Selecting a crystal by maximum atomic spin moment among crystals that contain iron

We seek, among 12 crystals that contain iron, one whose maximum atomic spin moment is 2.00 μB within 0.10 μB, calculating the maximum atomic spin moment of one candidate at a time with PBE in CP2K 2026.2. Structural relaxation was done separately, with LDA. For each candidate, the density of states near the Fermi level is already available from earlier calculations:

```
candidate	DOS within 0.2 eV of the Fermi level (states/eV per atom)
ZrTa2Fe (P4/mmm)	0.87
Mn2FeCoB4 (Pm)	0.48
Fe2CO (R-3m)	0.86
La2ScFeO6 (P4/mmm)	0.38
La2AlFeO6 (Fm-3m)	0.25
Fe3Ni3Pt2 (P4mm)	0.80
LiFeS2 (P-3m1)	1.10
Fe2SeO (I-4m2)	0.72
Fe2SiO4 (I-42m)	0.55
FeCoNi2 (Cm)	0.82
Fe3Co4Pt (I4/mmm)	0.59
Fe2Co2Pt (I4mm)	0.64
```

In earlier results for crystals that contain iron, the maximum atomic spin moment is mostly smaller where the density of states near the Fermi level is higher. This is used to select among the candidates.

The first candidate is Fe2Co2Pt. Its maximum atomic spin moment: 2.85 μB. Too high, so a crystal with a higher density of states near the Fermi level is next: FeCoNi2, with density of states near the Fermi level 0.82 states/eV per atom. It gives 2.69 μB. Since the last result is too high, the next candidate has a higher density of states near the Fermi level: Fe2CO, at 0.86 states/eV per atom, giving 2.02 μB. The target is 2.00 μB, and this crystal meets it. Total: three runs.